### Which of the films with (001) faces has the desired ionisation energy

Which of 8 films with (001) faces has an ionisation energy of 6.8 eV, within 0.1 eV? To answer this, HSE06@PBE calculations are run in GPAW on one candidate after another. The geometries were taken from an earlier relaxation with PBE. The following table collects the band gap of every candidate, taken from earlier calculations.

```json
[
  {"candidate": "BaAg2SnS4(001)", "crystal structure": "I222", "film": "8.3 Å", "band gap (eV)": 2.301},
  {"candidate": "ZrGeO4(001)", "crystal structure": "I4_1/a", "film": "8.0 Å", "band gap (eV)": 5.490},
  {"candidate": "MgH2(001)", "crystal structure": "rutile", "film": "12.0 Å", "band gap (eV)": 4.472},
  {"candidate": "KBr(001)", "crystal structure": "rock salt", "film": "6.7 Å", "band gap (eV)": 5.420},
  {"candidate": "CsGaS2(001)", "crystal structure": "C2/c", "film": "16.6 Å", "band gap (eV)": 3.695},
  {"candidate": "PbCO3(001)", "crystal structure": "Pnma", "film": "8.6 Å", "band gap (eV)": 4.951},
  {"candidate": "CaMgH4(001)", "crystal structure": "P2_1/m", "film": "12.0 Å", "band gap (eV)": 3.857},
  {"candidate": "AgBr(001)", "crystal structure": "rock salt", "film": "5.8 Å", "band gap (eV)": 2.556}
]
```

Earlier results suggest a useful rule for films with (001) faces: where the band gap is larger, the ionisation energy is mostly higher as well. The search followed this rule in choosing candidates.

1. Starting with CaMgH4(001), the calculated ionisation energy is 5.5 eV.
2. With the result too low, KBr(001) is chosen next for its larger band gap of 5.420 eV. It gives 6.8 eV.

This crystal is therefore the one that was sought, found after two runs.